### Finding the share of La replaced by Sc at which LaSiGe (I-4m2) reaches a wanted lattice parameter a

For LaSiGe (I-4m2), we ask which share of La replaced by Sc gives a lattice parameter a of 5.8491 Å, with a tolerance of 0.0500 Å, and answer it with PET-OMAD-S runs in UPET. Runs can be performed at 0, 25, 50, 75 and 100 %, but not at any intermediate setting.

Our first run is at 50 % and gives 5.6345 Å. That is below the target. A second run, at 75 %, gives 5.3507 Å and shows the direction.

By a linear estimate the target lies near 31 %. The nearest setting we can use is 25 %, which gives 5.7437 Å. Drawing a straight line through the latest two points puts the target near 12 %. At 0 %, the closest setting, the result is 5.9757 Å. The target of 5.8491 Å lies between the results for 0 % and 25 %, which are neighbouring settings, but neither is within the tolerance. The closest is 25 %, with 5.7437 Å. A straight line between the two results reaches the target at about 14 %.